We look for the biaxial strain in the (001) plane that gives NaBr (rock salt) a density of 3.37 g/cm³, within 0.01 g/cm³, using PBEsol calculations in Quantum ESPRESSO 7.5. The available runs cover -3.6, -2.4, -1.2 and 0 % and nothing in between.

The search opens at 0 %, where the result is 3.27 g/cm³. The value so far is too low. Since stretching a crystal usually lowers its density, the next setting to try is -2.4 %, which gives 3.40 g/cm³. Between -2.4 % and 0 % the value should pass the target, so -1.2 % is the next choice. The result is 3.33 g/cm³. Between -2.4 % and -1.2 %, neighbours among the available settings, the results bracket the target of 3.37 g/cm³ without either landing inside the tolerance. -2.4 % comes closest, at 3.40 g/cm³. Linear interpolation places the target at about -1.9 %.